Task: find the share of O replaced by S that gives CsAlO2 (Fd-3m) a band gap of 1.75 eV, within 0.10 eV. The answer comes from PBE calculations done in ABINIT. Only 0, 25, 50, 75 and 100 % are possible as settings for the runs.

The first setting is 50 %, and it gives 3.00 eV.

The result is too high, but a single run does not show the direction. The next run, at 75 %, gives 2.30 eV.

Drawing a straight line through the last two results puts the target near 95 %. The next run is at 100 %, the nearest setting available, and gives 1.74 eV.

That lies within the tolerance around the target of 1.75 eV. The search stops here.